Which of 11 crystals of space group I4/mmm that contain molybdenum has a quasiparticle mass enhancement of 1.177, within 0.040? We calculate quasiparticle mass enhancement for one candidate at a time, at the PBEsol+DMFT level with w2dynamics. The structures used here come from relaxations with r2SCAN. DMFT describes the paramagnet at 600 K.

For each candidate, the maximum instantaneous d-shell moment from earlier calculations is shown below.

<table>
<tr><th>candidate</th><th>max. instantaneous moment of a d shell (μB)</th></tr>
<tr><td>VMo2</td><td>1.81</td></tr>
<tr><td>Ta3Mo2</td><td>1.72</td></tr>
<tr><td>MoSi2</td><td>1.66</td></tr>
<tr><td>MoGe2</td><td>1.71</td></tr>
<tr><td>Pt2Mo</td><td>1.82</td></tr>
<tr><td>TaW5Mo2</td><td>1.72</td></tr>
<tr><td>Sr2MoO4</td><td>1.85</td></tr>
<tr><td>W2Mo3</td><td>1.73</td></tr>
<tr><td>Ta2Mo3</td><td>1.74</td></tr>
<tr><td>Ba2MoO4</td><td>1.91</td></tr>
<tr><td>Al4CuMo</td><td>1.69</td></tr>
</table>

For crystals of space group I4/mmm that contain molybdenum, earlier results show that a larger maximum instantaneous d-shell moment mostly goes with a larger quasiparticle mass enhancement. This trend guides the choice of the next candidate. The calculation for Ta2Mo3 comes first and returns 1.064. Since the value is too low, Pt2Mo is tried next, having a larger maximum instantaneous d-shell moment of 1.82 μB. It yields 1.284. A smaller maximum instantaneous d-shell moment is needed, and VMo2 (1.81 μB) is calculated next, returning 1.153. Since this agrees with the target of 1.177, the search ends with this crystal.